# Locating the strain along [111] under uniaxial stress at which CsMgF3 (cubic perovskite) attains a target uniaxial stress

At which strain along [111] under uniaxial stress does the uniaxial stress of CsMgF3 (cubic perovskite) come to −3.61 GPa, within 0.30 GPa? This question is addressed by MACE-MPA-0 calculations performed with MACE. Runs are available exclusively at -3, -1.5, +1.5 and +3 %, and no intermediate settings were examined.

Starting at −1.5 %, we obtain −1.69 GPa. The result to date is too high. It is established that more stretching needs more tensile stress, so the search continues with −3 %, for which a value of −3.48 GPa is obtained. Agreement with −3.61 GPa is thus achieved within the tolerance, concluding the search after two runs.